Target: a mean nearest-neighbour distance of 2.8158 Å for NaZnSb (P4/nmm), within 0.0030 Å. Setting: thickness of a film with (100) faces. Method: PET-OMat-S in UPET. The available settings are limited to 4.4, 6.6, 8.8 and 11 Å.

The first run, at 6.6 Å, gives 2.8484 Å. This is too high, and the right direction is not yet known. At 11 Å, the second run gives 2.8750 Å. That moved away from the target. Turning to the other side, the run at 4.4 Å gives 2.8168 Å. That is within tolerance of the target, so the search stops here after three runs.